This search looks among 14 crystals of space group P3m1 that contain arsenic for one whose density equals 3.934 g/cm³, within 0.070 g/cm³. Candidates are calculated one after the other with PET-OMat-S+D3(BJ) in UPET 0.3.1. The following table gives the mean atomic mass of every candidate, which is known in advance.

```
candidate      mean atomic mass (u)
GaIn2Sb2As                      103
GaAlAs2                          62
Al5GaAs6                         55
Al3As2N                          41
Al2SbAs                          63
GaIn2As3                         87
AlGa2SbAs2                       73
Ga2SbAs                          84
B2SbAs                           55
In2SbAs                         107
AlTlAsP                          84
Cd2AsBr                          95
Ga4In4Sb4AsP3                    87
In3AsP2                          80
```

For crystals of space group P3m1 that contain arsenic, earlier results indicate that the density is mostly higher where the mean atomic mass is higher. The search uses this to decide which candidate to try.

For the first candidate, GaIn2As3, the calculation gives 5.428 g/cm³. The result is above the target. The search therefore moves to a crystal with a lower mean atomic mass, Al3As2N (41 u), which gives 3.726 g/cm³. The last result falls short of the target, so Al5GaAs6 is calculated next, with a higher mean atomic mass of 55 u. It gives 3.969 g/cm³. That meets the target of 3.934 g/cm³ within the tolerance, and the search stops after three runs.